The task is to find the biaxial strain in the (11-20) plane at which ScAl2InN4 (P3m1) has a mean nearest-neighbour distance of 1.943 Å, to within 0.001 Å. The calculations use PBE in VASP 6.6.1. Only the following settings are available for runs: -2.25, -1.5, -0.75 and 0 %.

Starting at 0 %, we find 1.961 Å. At this stage the value is too high. Physics helps with the next step: stretching a crystal usually moves its atoms apart. We therefore choose -1.5 %, which gives 1.946 Å. The last step went the right way but not far enough, so we go further, to -2.25 %. This gives 1.939 Å. The available settings -2.25 % and -1.5 % are neighbours, and the target of 1.943 Å lies between their results, yet neither result is within the tolerance. The closest of the two is -1.5 %, with 1.946 Å. A straight line between the two results reaches the target at about -1.82 %.

The runs discussed so far are summarised below, in the sequence in which they were performed.

```
strain (%)	mean nearest-neighbour distance (Å)
0	1.961
-1.5	1.946
-2.25	1.939
```